Locating the pressure at which Si2GeO6 (C222) attains a required band gap

We sought the pressure at which the band gap of Si2GeO6 (C222) reaches 4.893 eV, within 0.020 eV, using PW91 calculations in SIESTA 5.4.2. Prior to these calculations, the geometries were optimised with PBEsol. Runs are available at 0, 3, 6 and 12 GPa and at no other settings.

Starting at 0 GPa, we obtain 4.596 eV. An undershoot at the very first run, which used the outermost setting, leaves a single direction open. Moving one step in that direction, to 3 GPa, gives 4.766 eV. A linear estimate based on the last two points places the target near 5.2 GPa. We therefore ran at 6 GPa, the closest setting available, and obtained 4.887 eV. As this falls within the tolerance, the search stops, having taken three runs in total.